Using VASP 6.6.1 with r2SCAN+rVV10, the effective hole mass is calculated for one of 13 crystals that contain aluminium after another, until one comes within 0.02 mₑ of 0.11 mₑ. The crystal structures were relaxed with PBEsol before these calculations.

Earlier calculations already give the band gap for every candidate, as listed here.

| candidate | band gap (eV) |
|---|---|
| AlGa4As5 (I-4) | 1.183 |
| AlGa5Sb6 (P3m1) | 0.446 |
| Y2ScAlN4 (R3m) | 0.605 |
| AlGa5P6 (P3m1) | 1.692 |
| Al2Ga3N5 (Cm) | 3.042 |
| Al4Sb2AsP (Cm) | 1.134 |
| AlGa5As6 (P3m1) | 1.032 |
| LaAlO3 (Imma) | 4.305 |
| AlGaAg2Te4 (I-4) | 1.135 |
| Sc2AlIn2N5 (R3m) | 1.418 |
| Al2Ga2InP5 (I-4m2) | 1.611 |
| AlGa5N6 (P3m1) | 2.554 |
| AlGa3In2P6 (Cm) | 1.651 |

As a guide, earlier results show that crystals that contain aluminium with a larger band gap mostly have a larger effective hole mass.

Starting with AlGa5P6, the calculation gives 0.30 mₑ. To bring the value down, a crystal with a smaller band gap is needed. AlGa4As5, with a band gap of 1.183 eV, gives 0.14 mₑ. Drawing a straight line through the two latest results, the target should lie near a band gap of 1.088 eV. The closest remaining candidate is Al4Sb2AsP (1.134 eV), which yields 0.25 mₑ. Al4Sb2AsP breaks the rule of thumb, moving away from the target. So the band gap is only a rough guide, and the search goes on from here. To bring the value down, a crystal with a smaller band gap is needed. AlGa5As6, with a band gap of 1.032 eV, gives 0.16 mₑ. Since the result is above the target, a crystal with a smaller band gap comes next. Y2ScAlN4, at 0.605 eV, gives 0.43 mₑ. Against the rule of thumb, Y2ScAlN4 ends up further from the target. Clearly the band gap is not the only thing that matters here, so the search continues. To bring the value down, a crystal with a smaller band gap is needed. AlGa5Sb6, with a band gap of 0.446 eV, gives 0.10 mₑ. The result falls within the tolerance, so this crystal is the answer and no more candidates need checking.